**Density of BaSnO3 (cubic perovskite) as a function of strain along [001] under uniaxial stress**

Target: a density of 7.12 g/cm³ for BaSnO3 (cubic perovskite), within 0.01 g/cm³. Setting varied: strain along [001] under uniaxial stress. Method: rigid-ion Morse in LAMMPS. For this question, the choice is limited to -1, 0, +1 and +2 %, since those are the only settings at which runs are possible.

The first run, at 0 %, gives 7.19 g/cm³.

The current value is too high, and stretching a crystal usually lowers its density. This points to +2 % as the next setting. The run gives 7.12 g/cm³. This falls inside the tolerance, so no further runs are needed. In total the search took two runs.